At which biaxial strain in the (001) plane does the mean nearest-neighbour distance of SiC (Amm2) equal 1.804 Å, within 0.001 Å? PBEsol calculations in VASP 6.6.1 are used to answer this. Runs are available at 0, +1, +2 and +3 % and at no intermediate or further settings.

The first calculation is done at 0 % and gives 1.792 Å.

It is known that stretching a crystal usually moves its atoms apart. With the current value too low, this points to +2 % as the next setting. The run gave 1.804 Å. This is within the tolerance, so the search ends after two runs.